Among 11 sheets that contain tellurium, a crystal with a maximum atomic spin moment of 3.3 μB, within 0.1 μB, is sought. Calculations with PBE in FLEUR are carried out for one candidate after another. For each candidate, the density of states near the Fermi level had already been calculated. These values are collected in the table below.

```
candidate   DOS within 0.2 eV of the Fermi level (states/eV per atom)
HfMnPTe2                                                         0.42
NiBiSbTe4                                                        0.61
MnGaBiTe4                                                        0.37
VWTeSe3                                                          0.49
ZrMoTe2Se2                                                       0.66
MnInBiTe4                                                        0.24
VPt2Te6                                                          0.46
CoBiSbTe4                                                        0.45
FeBiSbTe4                                                        0.60
CoSb2Te4                                                         0.43
CrTe2                                                            0.60
```

The choice was guided by earlier results for sheets that contain tellurium, in which the maximum atomic spin moment is mostly smaller where the density of states near the Fermi level is higher. The search begins with VPt2Te6, which gives 1.6 μB. A crystal with a lower density of states near the Fermi level is required, as the last value is too low. MnGaBiTe4, whose density of states near the Fermi level is 0.37 states/eV per atom, yields 4.1 μB. A straight line through the last two results puts the target at a density of states near the Fermi level of about 0.40 states/eV per atom. Of the remaining candidates, HfMnPTe2 comes closest with 0.42 states/eV per atom, and it gives 3.4 μB. HfMnPTe2 gives 3.4 μB and thus meets the target of 3.3 μB, after three runs in total.